### Crystals that contain bismuth: screening for a given heat capacity at 300 K

Goal: find which of 9 crystals that contain bismuth comes to a heat capacity at 300 K of 26.11 J/(K·mol of atoms), within 0.05 J/(K·mol of atoms). I ran PET-OMAD-S in UPET 0.3.1, one candidate after another. The candidates, with their known mean atomic mass:

| candidate | structure | mean atomic mass (u) |
|---|---|---|
| Bi4S3 | R-3m | 133 |
| Mg3Bi2 | P-3m1 | 98 |
| Au2Bi | cubic Laves | 201 |
| In4BiP3 | P-43m | 95 |
| PdBiSe | P2_13 | 131 |
| BaMg2Bi2 | P-3m1 | 121 |
| Mg2Ag2BiSb | P-4m2 | 99 |
| SrCa2BiN | P4/mmm | 78 |
| MgPdBi | half-Heusler | 113 |

In earlier results for crystals that contain bismuth, the heat capacity at 300 K is mostly higher when the mean atomic mass is higher. This trend guides the choice.

I started with Mg3Bi2, which gives 24.40 J/(K·mol of atoms).

Below the target, so I went to a higher mean atomic mass. Au2Bi (201 u) gives 26.14 J/(K·mol of atoms).

This is the crystal I was looking for, so the search ends here.